Problem: at which pressure does the band gap of B (R-3m) reach 1.19 eV, to within 0.01 eV? We answer this with PBEsol calculations in GPAW. Keep in mind that calculations are available only at 0, 2.5, 5, 7.5 and 10 GPa, so the answer has to be one of these settings.

We start at 10 GPa and obtain 1.09 eV. A value that is too low at an extreme setting leaves only one direction open. Accordingly, 5 GPa was examined next, and it gave 1.20 eV. This meets the target of 1.19 eV within the tolerance, so no further runs are needed. An interpolation between the calculated points puts the exact value of 1.19 eV at roughly 5.45 GPa.